My question here is which of 14 lead-doped crystals reaches a change in volume per atom of 2.573 %, with a tolerance of 0.100 %. I answered it by calculating candidates one after another with r2SCAN in the unnamed plane-wave code. The table below gives the distance to the site's neighbours for each candidate, as obtained in earlier calculations.

```
candidate      crystal structure                      defect  mean distance to neighbours (Å)
Nb2AlC                  P6_3/mmc  Pb-doped, cell of 32 atoms                           3.0297
Th3In5                      Cmcm  Pb-doped, cell of 32 atoms                           3.3011
PtN2                        Pa-3  Pb-doped, cell of 48 atoms                           2.2208
Lu3GaO6                      R-3  Pb-doped, cell of 40 atoms                           2.2702
NaCu2                cubic Laves  Pb-doped, cell of 24 atoms                           2.9953
Ti2Al2Cu2PtIr              P-4m2  Pb-doped, cell of 32 atoms                           2.7989
AlGa2P3                     P3m1  Pb-doped, cell of 36 atoms                           2.6634
YAlO3                       Pnma  Pb-doped, cell of 40 atoms                           2.2191
Zr5Ga3O                 P6_3/mcm  Pb-doped, cell of 36 atoms                           2.8343
NbSiAs                    P4/nmm  Pb-doped, cell of 24 atoms                           2.9342
CaF2                    fluorite  Pb-doped, cell of 48 atoms                           2.4937
InTe                   rock salt  Pb-doped, cell of 32 atoms                           3.1826
CuSn2Sb3                      Cc  Pb-doped, cell of 36 atoms                           2.9360
GaAlSb2                      R3m  Pb-doped, cell of 28 atoms                           2.9403
```

For lead-doped crystals, previous results indicate that the change in volume per atom is mostly smaller when the distance to the site's neighbours is larger. This tells me which candidate to take next. I began with Pb-doped Ti2Al2Cu2PtIr, for which the change in volume per atom comes out as 2.192 %. As the value is too low, I went on to Pb-doped AlGa2P3, whose distance to the site's neighbours of 2.6634 Å is smaller. The calculation gives 2.509 %. The search is over: this is the crystal that meets the target of 2.573 %.